Pressure and the density of TiNb4CN4 (R3m)

The aim is to find the pressure at which the density of TiNb4CN4 (R3m) reaches 7.759 g/cm³, within 0.009 g/cm³. Calculations with PBE in the unnamed plane-wave code are used to answer this. Because the runs were restricted to 0, 2.5, 5 and 7.5 GPa, intermediate settings are not considered here.

The search begins at 0 GPa, where the result is 7.576 g/cm³. As the result is too low and pressure raises the density, the search moves to 2.5 GPa. That run gives 7.640 g/cm³. Drawing a straight line through the two most recent results puts the target near 7.1 GPa. The closest setting that can be used, 7.5 GPa, yields 7.763 g/cm³. The result is close enough to the target value of 7.759 g/cm³, so the search ends after three runs.